The target was a formation energy of −0.802 eV/atom, with a tolerance of 0.100 eV/atom, and the candidates were 13 crystals that contain bismuth. Each run used PBE in ABINIT 10.8.3 and covered a single candidate. Earlier calculations had given the mean nearest-neighbour distance for every candidate. These values are collected in the following table.

```json
[
  {"candidate": "TaBiO4 (Cmmm)", "mean nearest-neighbour distance (Å)": 2.052},
  {"candidate": "ScBiO3 (R3c)", "mean nearest-neighbour distance (Å)": 2.119},
  {"candidate": "NaBiSeS (R3m)", "mean nearest-neighbour distance (Å)": 2.915},
  {"candidate": "GaAuBi2 (P4/mmm)", "mean nearest-neighbour distance (Å)": 3.201},
  {"candidate": "RbLi6BiO6 (R-3m)", "mean nearest-neighbour distance (Å)": 2.080},
  {"candidate": "NaTi2BiO6 (C2/m)", "mean nearest-neighbour distance (Å)": 1.950},
  {"candidate": "NaZrTiBiO6 (Cm)", "mean nearest-neighbour distance (Å)": 1.981},
  {"candidate": "NaBi2 (cubic Laves)", "mean nearest-neighbour distance (Å)": 3.531},
  {"candidate": "GaTlBi2 (P4/mmm)", "mean nearest-neighbour distance (Å)": 3.420},
  {"candidate": "RbK2Bi (Heusler)", "mean nearest-neighbour distance (Å)": 3.819},
  {"candidate": "KBi2 (cubic Laves)", "mean nearest-neighbour distance (Å)": 3.597},
  {"candidate": "NaZr2BiO6 (C2/m)", "mean nearest-neighbour distance (Å)": 2.069},
  {"candidate": "NaHf2BiO6 (P4mm)", "mean nearest-neighbour distance (Å)": 2.115}
]
```

The choice was guided by earlier results for crystals that contain bismuth: among them, a larger mean nearest-neighbour distance mostly came with a higher formation energy.

We began with RbK2Bi and obtained −0.364 eV/atom. The last value exceeded the target, so NaBi2, with its smaller mean nearest-neighbour distance of 3.531 Å, was calculated next, giving −0.134 eV/atom. The result for NaBi2 moved away from the target, against the rule of thumb, so mean nearest-neighbour distance was not all that counted. The search went on. Since the last result was too high, a candidate with a smaller mean nearest-neighbour distance was taken. For GaAuBi2 (3.201 Å), 0.080 eV/atom was obtained. The rule of thumb failed for GaAuBi2, whose result moved away from the target. Since mean nearest-neighbour distance evidently did not settle the matter alone, we carried on. Being too high, the result led to the choice of NaBiSeS, a crystal with a smaller mean nearest-neighbour distance of 2.915 Å, which yielded −0.744 eV/atom. The value was close enough to −0.802 eV/atom, and the search stopped with this crystal.